# Screening point defects in crystals that contain tantalum for a target change in volume per atom

We sought, among 11 point defects in crystals that contain tantalum, a crystal with a change in volume per atom of -3.49 % to within 0.20 %. Candidates were calculated one after another with r2SCAN+D3(BJ) using VASP 6.6.1.

As a starting point, the table below lists the distance to the site's neighbours of each candidate as obtained in earlier calculations.

| candidate | crystal structure | defect | mean distance to neighbours (Å) |
|---|---|---|---|
| TaWSeS3 | P3m1 | 16.7% Sb | 2.98 |
| TaMoTeS3 | P3m1 | N-doped, cell of 24 atoms | 2.03 |
| TaSe2 | R3m | 25% P | 2.45 |
| TaMoSe4 | P-3m1 | I-doped, cell of 36 atoms | 2.81 |
| HfTaTe4 | P-3m1 | Bi-doped, cell of 24 atoms | 3.00 |
| TaWS4 | P-6m2 | La-doped, cell of 24 atoms | 2.68 |
| TaSnSe2S2 | Pm | P-doped, cell of 24 atoms | 2.54 |
| HfTaTe2S2 | P3m1 | 25% Br | 2.74 |
| Ta2W2TeS7 | P3m1 | Bi-doped, cell of 36 atoms | 3.11 |
| ZrHfTa2Se8 | P2/m | 6.25% As | 2.60 |
| TaMoTe2Se2 | P3m1 | Br-doped, cell of 24 atoms | 2.71 |

Earlier results establish a tendency within point defects in crystals that contain tantalum: those with a larger distance to the site's neighbours mostly have a larger change in volume per atom. The candidates were chosen with this in mind.

We began with TaWSeS3 with 16.7% Sb, for which the change in volume per atom is 2.88 %. The value lies above the target. The next candidate, TaSe2 with 25% P, has a smaller distance to the site's neighbours of 2.45 Å and gives -3.62 %. As this value matches the target within the tolerance, the search ends with this crystal, after two runs in total.